Finding the biaxial strain in the (0001) plane that gives LaZnNi2 (P6_3/mmc) its target in-plane stress

We want the biaxial strain in the (0001) plane at which the in-plane stress of LaZnNi2 (P6_3/mmc) comes to -4.385 GPa, give or take 0.400 GPa. Calculations with MACE-MPA-0 in MACE should tell us. Keep in mind that the calculations can only be done at -2.4, -1.2, +1.2 and +2.4 %.

First up is +1.2 %, giving 1.721 GPa.

So far the result is too high. We know that more stretching needs more tensile stress, so that points to -1.2 % as the next setting. It gives -1.961 GPa.

A linear estimate from the last two points puts the target near -2.8 %, so we run the closest setting, -2.4 %, and get -4.114 GPa.

That result is within the tolerance, which wraps up the search after three runs.